For TiCoSb (half-Heusler), where does the density hit 7.909 g/cm³, to within 0.020 g/cm³, as we vary the pressure? We find out with PET-OMAD-S in UPET. Now, runs can be done at 0, 2, 4 and 8 GPa, but not at any other setting.

The first run is at 0 GPa, and it comes out at 7.708 g/cm³. The value so far is too low, and since pressure raises the density, the next setting to try is 4 GPa, which gives 7.916 g/cm³. So we have hit the target of 7.909 g/cm³ within the tolerance, and it took two runs in total. Interpolated between the runs, the setting for exactly 7.909 g/cm³ would be about 3.87 GPa.